This search looks for the biaxial strain in the (001) plane that brings the strain normal to the plane of Si5C3 (P-43m) to −1.18 %, with a tolerance of 0.20 %, using PBE calculations run in GPAW. The available settings for this search are -3, -1.5, +1.5 and +3 %, so the answer has to be taken from these alone.

At −1.5 %, the starting point, the result is 1.09 %. Because a crystal that is stretched in a plane usually gets thinner across it, a result that is too high tells us which side of the range to try next. We therefore choose +3 % and obtain −2.16 %. From a straight line through the latest two values, the target falls at roughly +1.6 %. Running the nearest setting, +1.5 %, gives −1.07 %. This is within the tolerance of the target, so the search ends here.